Among 10 crystals of space group P4/mmm that contain ruthenium, a crystal with a minimum optical phonon frequency of 100.4 cm⁻¹ ± 2.0 cm⁻¹ is sought. Candidates are calculated one by one with MACE-MPA-0 in MACE 0.3.16.

The candidates and their bulk modulus, taken from earlier calculations:

```
candidate   bulk modulus (GPa)
La2Al8Ru                 79.92
Co2PdRuSi8              165.93
Co2NiRuSi8              176.86
NbAl2Ru3                215.71
BaSrRu2O6               164.60
Hf2NiRu                 155.32
Co2PtRuSi8              165.20
CoNi2PtRu4              277.13
TiTaRu2                 224.87
CoRu7                   301.31
```

Trend for crystals of space group P4/mmm that contain ruthenium from earlier results: higher bulk modulus, mostly higher minimum optical phonon frequency. The search follows this trend.

Starting with BaSrRu2O6 gives 71.7 cm⁻¹. Too low. Moving to a higher bulk modulus, CoNi2PtRu4 (277.13 GPa) is calculated next and gives 103.8 cm⁻¹. Above target, so the next choice is TiTaRu2, with a lower bulk modulus of 224.87 GPa. It yields 99.4 cm⁻¹. This is within the tolerance of the target, so this crystal is the one sought.